Search among crystals that contain rhodium for a target Fermi velocity

The aim was to find which of 9 crystals that contain rhodium had a Fermi velocity of 4.63 ×10⁵ m/s, within 0.07 ×10⁵ m/s. The Fermi velocity was calculated for one candidate at a time with LDA in the unnamed code.

Values of the volume per atom were available from earlier calculations for all candidates. They are collected in the table below.

| candidate | structure | volume per atom (Å³) |
|---|---|---|
| MnGaNiRh | Pmmm | 12.262 |
| YRh | CsCl type | 18.800 |
| ZrRh | CsCl type | 16.812 |
| ThRh3 | Cu3Au type | 16.477 |
| TiRh | CsCl type | 14.102 |
| MnInNiRh | Pmmm | 13.724 |
| MnAlNiRh | Pmmm | 12.216 |
| MnCoRhGe | F-43m | 12.142 |
| RhTe2 | CdI2 type | 22.854 |

Earlier results for crystals that contain rhodium showed that those with a larger volume per atom mostly had a higher Fermi velocity. This guided the choice of candidates.

The first calculation, for MnInNiRh, gave a Fermi velocity of 4.30 ×10⁵ m/s.

The result was below the target, and the next candidate was chosen with a larger volume per atom. This was ThRh3 (16.477 Å³), which gave 4.69 ×10⁵ m/s.

With this, the crystal matching 4.63 ×10⁵ m/s had been found, after two runs.